### Finding the pressure that gives GaIn2SeS3 (P3m1) a set change in volume per atom

Task: find the pressure at which the change in volume per atom of GaIn2SeS3 (P3m1) reaches −8.9 % within 0.4 %, using PBE+D3 calculations in CP2K 2026.2. The search is restricted to the settings 1.5, 3, 4.5 and 6 GPa.

Start at 6 GPa, which gives −10.8 %.

Since the first run, at an end setting, already gave a value that is too low, only one side is left. Next: 4.5 GPa, giving −8.7 %. The result is close enough to −8.9 %, so the search is complete after two runs.